Calculations with PBEsol, carried out in VASP, were used to determine the thickness of a film with (110) faces at which the work function of LuH2 (fluorite) equals 2.38 eV within 0.03 eV. The search is restricted to the computed settings, namely 3.5, 5.3, 7 and 8.8 Å.

The search begins at 3.5 Å, where the result is 2.62 eV.

A value that is too high at the outermost setting leaves only one direction open. This was the outcome of the first run, and the search continued with 5.3 Å, which gave 2.36 eV. This value lies within the tolerance of the target, and the search stops after two runs.